Determination of the strain along [100] under uniaxial stress that gave Mg6ZnCdO8 (C2/m) the wanted band gap

Calculations with PBE in VASP 6.6.1 were run to find the strain along [100] under uniaxial stress that brought the band gap of Mg6ZnCdO8 (C2/m) to 2.40 eV within 0.01 eV. Runs were restricted to 0, +0.75, +1.5 and +2.25 %.

The first run, at 0 %, gave 2.57 eV. The search started from an end setting, where the value was found to be too high. This left settings on one side only. +0.75 % followed and yielded 2.53 eV. The result moved toward the target without reaching it. The search continued to +2.25 %, which gave 2.40 eV. The result met the target of 2.40 eV within the tolerance, so no further runs were made.